Matching a wanted elastic constant C12 among crystals of space group Fm-3m

The question is which of 12 crystals of space group Fm-3m has an elastic constant C12 of 119 GPa, within 4 GPa. The elastic constant C12 is calculated with rigid-ion Morse in LAMMPS, for one candidate at a time.

Below, the volume per atom of each candidate is given. All values stem from earlier calculations.

```
candidate  volume per atom (Å³)
Sr6ZrO8                   17.72
Ba6GeO8                   20.22
Sr2TiSnO6                 12.73
Ca2TiSnO6                 12.14
BaSrTi2O6                 12.46
Ca2SiGeO6                 10.08
SrCaTi2O6                 11.74
Ca6GeO8                   13.92
BaCaSn2O6                 13.52
BaSrZr2O6                 14.59
BaCaTi2O6                 12.16
Sr2ZrSnO6                 13.91
```

Earlier work on crystals of space group Fm-3m gives a rule. A larger volume per atom mostly means a lower elastic constant C12. The search follows this rule. Ca2SiGeO6 is the first candidate. Its elastic constant C12 is 184 GPa. The result is too high. The next candidate is Ca6GeO8, with a larger volume per atom of 13.92 Å³. It gives 57 GPa. By a linear estimate, the target needs a volume per atom of about 12.05 Å³. Among the remaining crystals, Ca2TiSnO6 is closest (12.14 Å³). It gives 104 GPa. A straight line through the last two results puts the target at a volume per atom of about 11.57 Å³. Of the candidates left, SrCaTi2O6 comes nearest, at 11.74 Å³. It gives 124 GPa. The search ended without a match. From the results so far and the search rule, the wanted crystal should have a volume per atom between 11.74 Å³ and 12.14 Å³. None of the untried candidates lies in that range. The closest result was that of SrCaTi2O6, with 124 GPa.